The task is to find the pressure at which Ag (fcc) has a longitudinal speed of sound of 4.23 km/s, within 0.02 km/s. The runs use PET-OMAD-S in UPET 0.3.1. The setting must be one of 0, 3, 6 and 9 GPa, as no other runs are possible.

At 0 GPa, the first run gives 3.93 km/s. Result of the first run: too low, at an extreme setting. That leaves the settings on one side only. Next: 3 GPa, which gives 4.19 km/s. Not far enough yet, so the search continues past the last setting to 6 GPa, with 4.23 km/s. This is within the tolerance, so the search ends here.

The table below collects every run from the steps above, in the order they were carried out.

```
pressure (GPa),longitudinal speed of sound (km/s)
0,3.93
3,4.19
6,4.23
```